This search asks at which biaxial strain in the (001) plane the mean nearest-neighbour distance of Mg3AsP (Pmm2) reaches 2.6442 Å, within 0.0020 Å. PBEsol calculations in VASP answer it. The data set contains runs at 0, +1, +2 and +3 % only.

The first run, at 0 %, gives 2.6077 Å. Because the value is too low and stretching a crystal usually moves its atoms apart, the search chooses +1 % next. That run returns 2.6192 Å. A straight line through the two latest runs hits the target at roughly +3.2 %. At +3 %, the nearest available setting, the result is 2.6428 Å. That matches the target of 2.6442 Å within the tolerance, and the search ends after three runs.